# Progress on a search of films with (11-20) faces that contain aluminium by work function

Which of the 9 films with (11-20) faces that contain aluminium reaches a work function of 3.15 eV, within 0.04 eV? We answer this by calculating candidates one at a time with PBE in GPAW. The table below lists the mean nearest-neighbour distance of each candidate, taken from earlier calculations.

| candidate | crystal structure | film | mean nearest-neighbour distance (Å) |
|---|---|---|---|
| TiAlCu(11-20) | P3m1 | 6.9 Å | 2.591 |
| CaAl2Ge2(11-20) | P-3m1 | 6.3 Å | 2.644 |
| Sr2Ca3Al5Si5(11-20) | – | 10 Å, Sr at the surface | 2.695 |
| BaAl2P2(11-20) | P6_3/mmc | 6.0 Å | 2.508 |
| Al2CS(11-20) | R-3m | 4.8 Å | 2.044 |
| Al3CuAg(11-20) | P3m1 | 6.4 Å | 2.566 |
| TiAl(11-20) | WC type | 8.6 Å | 2.742 |
| ZrAl(11-20) | WC type | 7.7 Å | 2.856 |
| Al2BiAs(11-20) | R3m | 6.4 Å | 2.554 |

We let earlier results guide the search. For films with (11-20) faces that contain aluminium, those with a larger mean nearest-neighbour distance have mostly shown a smaller work function.

A first run for BaAl2P2(11-20) yields 3.30 eV. Since the value is too high, we picked Al3CuAg(11-20), which has a larger mean nearest-neighbour distance of 2.566 Å. The result is 4.42 eV. This is a step away from the target. Al3CuAg(11-20) does not follow the rule of thumb, so the mean nearest-neighbour distance cannot be the whole story. Since the value is too high, we picked ZrAl(11-20), which has a larger mean nearest-neighbour distance of 2.856 Å. The result is 3.15 eV. That matches the target of 3.15 eV within the tolerance, and the search ends after three runs.